For WMoN2 (P-3m1), I look for the biaxial strain in the (0001) plane that brings the Fermi velocity to 7.183 ×10⁵ m/s, with a tolerance of 0.020 ×10⁵ m/s. Each run is a PBEsol calculation in Quantum ESPRESSO 7.5. The settings at which I am able to carry out runs are 0, +1.2, +2.4 and +3.6 %.

My first run is at 0 %. The result is 7.413 ×10⁵ m/s. At the extreme setting I started from, the result was too high. With just one direction left open, +1.2 % is next, and it gives 7.327 ×10⁵ m/s. Fitting a straight line through the two latest runs, I estimate +3.2 %. At +3.6 %, the closest setting available, the value is 6.958 ×10⁵ m/s. A straight line through the last two runs reaches the target at about +2.1 %. The nearest setting available is +2.4 %, which gives 7.176 ×10⁵ m/s. This result lies within the tolerance of the target value, so no further run is needed.